Tuning the lattice parameter c of MoH (P4_2/mmc) by share of H replaced by F

For MoH (P4_2/mmc), the lattice parameter c should reach 4.392 Å, give or take 0.009 Å. The setting varied is the share of H replaced by F, and each run uses PET-OMAD-S in UPET. Runs are available only at the following settings: 0, 6.25, 12.5 and 25 %.

A first run at 25 % yields 4.565 Å.

A first run at the edge of the range gave too high a value. There is nothing further out to try, so the search moves inward to 12.5 %, which yields 4.507 Å.

Going the same way a bit further, the run at 0 % gives 4.388 Å.

This is close enough to 4.392 Å, so no further runs are needed.

By interpolation between the runs, 4.392 Å exactly corresponds to about 0.42 %.